Matching a prescribed formation energy within a set of crystals that contain manganese

Which of 11 crystals that contain manganese has a formation energy of −1.6486 eV/atom, within 0.0800 eV/atom? I calculate the formation energy candidate by candidate with PBE in GPAW. Earlier calculations give the following mean nearest-neighbour distance for the candidates.

| candidate | mean nearest-neighbour distance (Å) |
|---|---|
| MnBe12 (I4/mmm) | 2.1435 |
| CaMn2O4 (C2/c) | 1.9693 |
| MnFeNi2 (P4/mmm) | 2.5234 |
| MnO2 (P4_2nm) | 1.8768 |
| Mn6NiIr (P-6m2) | 2.4379 |
| Sr2MnCoO5 (P4/mmm) | 2.0674 |
| Mn6AlSi (Pm-3) | 2.2783 |
| Mn2In8NiCu (P422) | 2.7659 |
| K4MnZnTe4 (I222) | 3.0568 |
| Mn3GeC (Pm-3m) | 2.0562 |
| MnCoNi2B2 (Fmm2) | 2.1329 |

Guide for the search: among crystals that contain manganese, earlier results show that a larger mean nearest-neighbour distance mostly comes with a higher formation energy.

The first candidate is MnFeNi2, which gives −0.0094 eV/atom. Since the result exceeds the target, I choose MnO2, with a smaller mean nearest-neighbour distance of 1.8768 Å. It yields −1.6276 eV/atom. That matches the target of −1.6486 eV/atom within the tolerance, and I stop after two runs.